For Zr4HfO10 (R-3m), we seek the pressure that brings the density to 7.252 g/cm³, allowing a deviation of 0.020 g/cm³. The values come from unnamed-code calculations with r2SCAN. Calculations are available at 0, 5, 10, 15 and 20 GPa and at no other settings.

A first calculation is made at 0 GPa and returns 7.114 g/cm³.

The value so far is too low. Since pressure raises the density, the next setting is 10 GPa, which gives 7.373 g/cm³.

A linear estimate from the last two results puts the target near 5.3 GPa. The closest setting that can be used is 5 GPa, where the result is 7.247 g/cm³.

Here the result agrees with the target of 7.252 g/cm³ to within the tolerance, and the search closes after three runs.